Search of crystals of space group I-4 for a crystal of given band gap

I search 14 crystals of space group I-4 for a band gap of 1.786 eV ± 0.100 eV, calculating one candidate after another with PBEsol in VASP.

Below, I list the known mean atomic mass of every candidate.

| candidate | mean atomic mass (u) |
|---|---|
| SrZrNbPbO6 | 57 |
| ZrSiGeSnO8 | 37 |
| VBi2AsO8 | 56 |
| Si4Ge5Sn | 59 |
| SiPbO4 | 50 |
| NaGa2AgSe4 | 73 |
| NaCuRe2O8 | 49 |
| GaAgSnS4 | 61 |
| GaInHgS4 | 73 |
| BeSeO4 | 25 |
| GaCu2BSe4 | 65 |
| B2AsPO8 | 21 |
| SrCaHfSnO6 | 52 |
| VBS4 | 32 |

Among crystals of space group I-4, a higher mean atomic mass has mostly gone with a smaller band gap in earlier results. This guides which candidate I try next. My first run is for Si4Ge5Sn. The band gap is 0.479 eV. The result is below the target. Next is NaCuRe2O8, whose mean atomic mass is lower at 49 u. It gives 1.992 eV. A linear estimate places the target at about 50 u in mean atomic mass. Among the remaining crystals, SiPbO4 (50 u) is nearest. Its result is 1.847 eV. This crystal meets the target, which ends the search after three runs.